The question is which biaxial strain in the (001) plane brings the volume per atom of Al4NiRhIr2 (P4mm) to 13.398 Å³, within 0.020 Å³. It is answered with SevenNet-0 in SevenNet. The data set covers 0, +0.75, +1.5 and +2.25 % and no other settings.

The search begins at 0 %, with a result of 13.221 Å³. The last value was too low. It is known that stretching a crystal usually gives it more volume. The next run therefore uses +1.5 %, and the result is 13.363 Å³. The last step went the right way but not far enough. The next run is at +2.25 %, further on. It gives 13.460 Å³. The results for +1.5 % and +2.25 % lie on either side of 13.398 Å³. No setting lies between them. Neither result is within the tolerance. The best one is +1.5 %, which gives 13.363 Å³. A straight line gives about +1.77 % for the target.